The question here is which biaxial strain in the (10-10) plane brings the mean nearest-neighbour distance of Y5Pb3 (P6_3/mcm) to 3.113 Å, within 0.001 Å. I ran PBEsol in Quantum ESPRESSO to find it. The available runs cover 0, +1, +2 and +3 % and nothing in between.

My first calculation is at +3 %. It gives 3.122 Å. At this point the value was too high, and it is known that stretching a crystal usually moves its atoms apart. Following that, I tried +1 %, which gave 3.112 Å. That is within the tolerance, so I ended the search here after two runs. Between the runs, the interpolated setting for exactly 3.113 Å is about +1.20 %.